Control of the band gap of In4Sb3As (P-43m) by the share of In replaced by Al

To find where the band gap of In4Sb3As (P-43m) equals 0.364 eV within 0.060 eV, we vary the share of In replaced by Al and calculate each setting with r2SCAN in the unnamed plane-wave code. We compute this quantity only at 0, 25, 50, 75 and 100 %.

At 100 %, the calculation yields 1.152 eV.

Because the first run sits at an extreme setting and its value exceeds the target, every remaining candidate lies on one side. The next run uses 50 % and yields 0.556 eV.

From a linear estimate, the target lies at about 34 %. The nearest setting we can use is 25 %, and it yields 0.390 eV.

This run satisfies the tolerance and completes the search.